Target: a minimum direct gap of 2.967 eV for SrTiSnPbO6 (R3m), within 0.004 eV. Parameter: strain along [0001] under uniaxial stress. Method: PBE in GPAW. Calculations are available only at the following settings: -1.5, -0.75, 0, +0.75 and +1.5 %.

A first calculation at +1.5 % yields 2.878 eV. Run 1 was made at an extreme setting. Its result falls short of the target, which leaves the settings on one side as the only candidates. +0.75 % follows and yields 2.914 eV. The change was in the right direction but too small. A run further on, at 0 %, yields 2.944 eV. A linear estimate from the last two points puts the target near -0.58 %. The run at -0.75 %, the closest available setting, gives 2.966 eV. This meets the target of 2.967 eV within the tolerance, and the search stops here.

The runs described above are listed below in the order in which they were performed.

| strain (%) | minimum direct gap (eV) |
|---|---|
| 1.5 | 2.878 |
| 0.75 | 2.914 |
| 0 | 2.944 |
| -0.75 | 2.966 |